Among 11 crystals of space group P1, we calculate the estimated Vickers hardness of one candidate at a time with PBEsol in the unnamed plane-wave code, looking for one within 0.30 GPa of 6.20 GPa. The bulk modulus of every candidate is known from previous calculations. Here they are:

| candidate | bulk modulus (GPa) |
|---|---|
| Ga3In2AsN4 | 132.8 |
| AlGa4InAs3P3 | 73.9 |
| Al2In4SbAs4P | 59.7 |
| Si8GeSn | 83.8 |
| GaIn5As2P4 | 65.1 |
| AlGa3InBP6 | 89.9 |
| Al3GaIn2N6 | 176.2 |
| Al3Ga3As4P2 | 75.8 |
| AlGa3In2N6 | 171.8 |
| Ga4In2As3P3 | 70.7 |
| Al2Ga4As3P3 | 77.6 |

For crystals of space group P1, earlier results show that bulk modulus and estimated Vickers hardness tend to rise together: a higher bulk modulus mostly means a higher estimated Vickers hardness. We use this to pick the next candidate.

1. The search begins with AlGa3InBP6, giving 8.16 GPa.
2. That is too high, so the next pick has a lower bulk modulus: GaIn5As2P4, at 65.1 GPa. It gives 4.93 GPa.
3. On a straight line through the last two results, the target falls at a bulk modulus of about 74.9 GPa. So we try Al3Ga3As4P2, the closest one left at 75.8 GPa, and get 6.59 GPa.
4. A straight line through the last two results puts the target at a bulk modulus of about 73.3 GPa. Of the crystals left, AlGa4InAs3P3 comes closest, at 73.9 GPa, and it gives 6.45 GPa.

So AlGa4InAs3P3, with 6.45 GPa, is a crystal that meets the target. It took four runs.